### Finding the pressure that gives Al2GaInN4 (P-42m) a chosen mean nearest-neighbour distance

We want to find the pressure at which Al2GaInN4 (P-42m) has a mean nearest-neighbour distance of 1.9341 Å, give or take 0.0010 Å. To get there we run PBE calculations in Quantum ESPRESSO 7.5. The list of possible settings is short: 0, 2.5, 5 and 7.5 GPa. Nothing outside that list can be run.

We begin at 0 GPa, which gives 1.9603 Å. The value so far is too high. We know that pressure usually brings the atoms closer together, so the next setting should be on the side this points to. That is 5 GPa, and it gives 1.9420 Å. Putting a straight line through the last two results puts the target at roughly 7.2 GPa. The closest setting is 7.5 GPa, and there we get 1.9337 Å. That falls within the tolerance, so we are done.